This report covers a search among 11 crystals of space group C2 that contain nitrogen for a band gap of 0.7 eV within 0.1 eV. Each candidate is calculated separately with PBE in CP2K 2026.2. The crystal structures were relaxed with PBEsol beforehand.

Values of mean atomic mass, available for all candidates, are given in the following table.

| candidate | mean atomic mass (u) |
|---|---|
| Al2B3N5 | 15.64 |
| Ga3In2As2N3 | 63.07 |
| TaNb2CN2 | 67.80 |
| Sc2AlInN4 | 35.97 |
| TaNb3N4 | 64.46 |
| Si3Pb3N8 | 58.42 |
| Ga3In2N5 | 50.88 |
| HfSi3Pb2N8 | 56.37 |
| Si2GeSn3N8 | 42.64 |
| Si3Ge3N8 | 29.59 |
| Zr3Si3N8 | 33.57 |

The choice of candidates follows a trend seen earlier for crystals of space group C2 that contain nitrogen. Where the mean atomic mass is higher, the band gap is mostly smaller.

The search begins with Sc2AlInN4, for which the result is 1.6 eV. Too high. Moving to a higher mean atomic mass, Ga3In2N5 (50.88 u) is calculated and yields 0.7 eV. The value agrees with 0.7 eV within tolerance, which identifies this crystal as the one being searched for.